We search 16 films with (100) faces for a crystal whose work function is 5.1 eV to within 0.1 eV. Each candidate is calculated separately with PBEsol, using the unnamed plane-wave code. For each candidate, the mean nearest-neighbour distance is available from earlier calculations:

<table>
<tr><th>candidate</th><th>crystal structure</th><th>film</th><th>mean nearest-neighbour distance (Å)</th></tr>
<tr><td>HfTa5Nb(100)</td><td>–</td><td>10 Å, Hf at the surface</td><td>2.7834</td></tr>
<tr><td>Ca2CuCl2O2(100)</td><td>I4/mmm</td><td>5.7 Å</td><td>2.2836</td></tr>
<tr><td>LaMg2Zn2(100)</td><td>–</td><td>9 Å, La at the surface</td><td>2.7165</td></tr>
<tr><td>RuB2(100)</td><td>Pmmn</td><td>5.7 Å</td><td>1.8506</td></tr>
<tr><td>ZrTa5Nb(100)</td><td>–</td><td>10 Å, Zr at the surface</td><td>2.7809</td></tr>
<tr><td>Fe2Ru5B14(100)</td><td>–</td><td>10 Å, Fe at the surface</td><td>1.8720</td></tr>
<tr><td>Al4CoNiRu2(100)</td><td>I4/mmm</td><td>6.2 Å</td><td>2.4787</td></tr>
<tr><td>Ta6Nb(100)</td><td>C2/m</td><td>5.1 Å</td><td>2.7023</td></tr>
<tr><td>Ir2Ru5B14(100)</td><td>–</td><td>10 Å, Ir at the surface</td><td>1.8956</td></tr>
<tr><td>Nb8Sn(100)</td><td>I4/mmm</td><td>9.8 Å</td><td>2.7189</td></tr>
<tr><td>LaMg4ScZn4(100)</td><td>–</td><td>9 Å, Sc at the surface</td><td>2.6830</td></tr>
<tr><td>BaPtSi3(100)</td><td>I4mm</td><td>11.0 Å</td><td>2.5983</td></tr>
<tr><td>Fe3Ni2Pt(100)</td><td>Pmma</td><td>7.3 Å</td><td>2.4479</td></tr>
<tr><td>LaCeMg4Zn4(100)</td><td>–</td><td>9 Å, Ce at the surface</td><td>2.7108</td></tr>
<tr><td>Hf2TiN3(100)</td><td>P2_1/m</td><td>5.4 Å</td><td>2.0080</td></tr>
<tr><td>Gd2CuO4(100)</td><td>I4/mmm</td><td>5.8 Å</td><td>2.0680</td></tr>
</table>

Earlier results for films with (100) faces show that those with a larger mean nearest-neighbour distance mostly have a smaller work function, and we use this to guide the choice.

Starting with HfTa5Nb(100), we obtain 3.7 eV. The value is too low. Hf2TiN3(100), whose mean nearest-neighbour distance is smaller at 2.0080 Å, comes next and gives 4.0 eV. The result is too low. Going to a smaller mean nearest-neighbour distance leads us to RuB2(100) (mean nearest-neighbour distance 1.8506 Å), with a result of 5.1 eV. This crystal therefore meets the target of 5.1 eV, and the search is complete.